To find at which strain along [1-100] under uniaxial stress the transverse strain of Ga2TeSe (P-6m2) comes to 0.43 %, within 0.04 %, we ran calculations with PBEsol+D3(BJ) in SIESTA 5.4.2. Runs are possible at -1.6, -0.8, +0.8 and +1.6 % and at no other setting.

We start at -0.8 %, which gives 0.20 %.

The value so far is too low. Since a crystal that is stretched in one direction usually shrinks across it, the next run moves to -1.6 %, which gives 0.40 %. This meets the tolerance, and no further runs are needed.